The minimum direct gap of LaYAl2O6 (I-42m) was to be brought to 3.50 eV, within 0.02 eV, by choosing the biaxial strain in the (100) plane. Each run used PBEsol in VASP. Runs were possible only at 0, +1, +2 and +3 %.

The search started at 0 %, which gave 3.61 eV. An initial value above the target, obtained at the limit of the range, left settings on only one side to try. Next was +1 %: 3.51 eV. The tolerance was met at this point, and the search for 3.50 eV was complete.